At which share of Te replaced by Se does the lattice parameter a of MgCdTe2 (I-42d) reach 6.45 Å, within 0.02 Å? This was determined with PBE+D3 calculations in CP2K. Runs are restricted to 0, 25, 50 and 100 %.

Starting at 25 %, the calculation yields 6.38 Å. With the result too low and no direction yet known, a second calculation at 100 % gives 6.04 Å.

Joining the last two runs by a straight line gives an estimate of about 10 %, and the closest setting that can be used, 0 %, gives 6.49 Å. No available setting meets the target. Between the neighbouring settings 0 % and 25 % the results bracket 6.45 Å, but both lie outside the tolerance. Linear interpolation gives about 9 % for the target, and the closest result is that of 0 %, at 6.49 Å.